## Tuning the lattice parameter c of GaAlSb2 (Cm) through the share of Sb replaced by As

My goal was a lattice parameter c of 7.376 Å for GaAlSb2 (Cm), within 0.030 Å, by adjusting the share of Sb replaced by As. I did the calculations in UPET 0.3.1 at the PET-OMAD-S level. Runs are possible only at 0, 25, 50, 75 and 100 %.

I began with 100 %, which gave 6.948 Å. The value from my first run was too low, and that run had used the last setting available in that direction. That left one side only, so I tried 75 % and got 7.095 Å. The last two runs, joined by a straight line, point to about 27 %. I went with 25 %, the closest I could do, which gave 7.370 Å. That falls within the tolerance, so I did not need further runs. It took three runs in all.